Finding the pressure that gives LaNi2Sn2 (I4/mmm) a chosen lattice parameter c

The task here is to find the pressure that brings the lattice parameter c of LaNi2Sn2 (I4/mmm) to 10.247 Å, with a tolerance of 0.010 Å. The answer comes from calculations with PBEsol using VASP. Calculations are available only at the following settings: 0, 2, 4 and 8 GPa.

A first run at 0 GPa yields 10.322 Å. The value so far is too high. Since pressure usually shortens the lattice parameters, the next setting should lie on the side this indicates, so we try 4 GPa. It gives 10.188 Å. A straight line through the last two runs reaches the target at about 2.2 GPa. The nearest available setting is 2 GPa, which gives 10.251 Å. The result lies within the tolerance, so no further runs are needed.